This section searches 14 crystals of space group Imm2 for a maximum zone-centre phonon frequency without LO shift of 283 cm⁻¹, with a tolerance of 20 cm⁻¹. Each candidate is calculated in turn with PET-OMAD-S using UPET.

The volume per atom of the candidates, as obtained in earlier calculations, is summarised in the following table.

| candidate | volume per atom (Å³) |
|---|---|
| Al2AsP | 17.17 |
| Al2Ga3Sb4N | 23.97 |
| HfTaWC3 | 11.05 |
| CsRbPbI5Br | 42.02 |
| Ga3AsPN | 17.55 |
| SrAl2Ga2 | 20.94 |
| CsRbSiI5Br | 38.17 |
| Cd4HgTe3Se2 | 31.77 |
| Cd5TeSe2S2 | 27.76 |
| Re3WB8 | 9.07 |
| Al5Sb3As2 | 26.46 |
| LuScInN3 | 12.17 |
| Hg2PbTe2Se | 35.98 |
| SrZrSi2Ge2 | 20.59 |

Among crystals of space group Imm2, a larger volume per atom mostly goes with a smaller value of maximum zone-centre phonon frequency without LO shift, according to earlier results. The search makes use of this.

Starting with Ga3AsPN, the maximum zone-centre phonon frequency without LO shift is found to be 453 cm⁻¹.

The result lies above the target. The search therefore moves to Cd5TeSe2S2, whose volume per atom is larger at 27.76 Å³, and obtains 272 cm⁻¹.

This crystal matches the target 283 cm⁻¹, so the search stops here after two runs.